### Which of the crystals of space group R32 has the required density

In this exercise, the density of 12 crystals of space group R32 is calculated candidate by candidate with LAK in VASP 6.6.1, until one is found at 5.57 g/cm³ within 0.40 g/cm³.

The mean atomic mass of each candidate is already known and is listed below.

| candidate | mean atomic mass (u) |
|---|---|
| Mg5Pb | 55 |
| SrSc2TiO6 | 32 |
| Ta3CN2 | 97 |
| ZrAl2PbO6 | 45 |
| TaV2N3 | 54 |
| LaYAl2O6 | 38 |
| LuYAl2O6 | 41 |
| VW2N3 | 77 |
| LaScAl2O6 | 33 |
| LaLuAl2O6 | 46 |
| Ta2VN3 | 76 |
| Mg5Au | 53 |

Among crystals of space group R32, a higher mean atomic mass has mostly gone together with a higher density in earlier results. We use this tendency to choose among the candidates.

Starting with VW2N3, we obtain 12.97 g/cm³. As the result is too high, we proceed to LaYAl2O6, whose mean atomic mass of 38 u is lower. The calculation gives 5.83 g/cm³. This meets the requirement, and the search is complete after two runs.